**Finding the pressure that gives MgAlGaO4 (R3m) the wanted volume per atom**

At which pressure does the volume per atom of MgAlGaO4 (R3m) reach 9.84 Å³, within 0.02 Å³? I ran r2SCAN calculations in VASP to find out. The runs are limited to the following settings: 0, 3, 6 and 9 GPa.

Starting point 0 GPa, result 10.27 Å³. Pressure lowers the volume per atom. Given that the value is too high, 3 GPa is the sensible next setting, and it gives 10.12 Å³. Drawing a straight line through the last two results puts the target near 8.6 GPa. I ran the nearest setting, 9 GPa, and got 9.84 Å³. This one is inside the tolerance, and the search ends with three runs.